**Locating the strain along [100] under uniaxial stress that yields a desired density for AlGaInN3 (Cm)**

The aim is a density of 5.474 g/cm³ (tolerance 0.004 g/cm³) for AlGaInN3 (Cm), to be reached by varying the strain along [100] under uniaxial stress. Calculations use PBE in VASP. No setting other than 0, +1, +2 and +3 % can be sampled.

The search begins at 0 %, with a result of 5.525 g/cm³. The value obtained so far is too high. It is known that stretching a crystal usually lowers its density, so the search moves to +2 % and obtains 5.472 g/cm³. This lies within the tolerance, and the search ends after two runs.